The question is at which biaxial strain in the (0001) plane the in-plane stress of Zr2SnC (P6_3/mmc) reaches −1.26 GPa. A tolerance of 0.20 GPa is allowed. Calculations with SevenNet-0 in SevenNet answer it. The search is limited to the settings -1.5, -0.75, +0.75 and +1.5 %.

At −1.5 %, the first run yields −2.46 GPa. The value so far is too low. We know that more stretching needs more tensile stress. The next setting is therefore +0.75 %. It gives 1.07 GPa.

A straight line through the last two runs reaches the target at about −0.74 %. The nearest available setting is −0.75 %. It gives −1.17 GPa. The target of −1.26 GPa is met within the tolerance. The search stops here.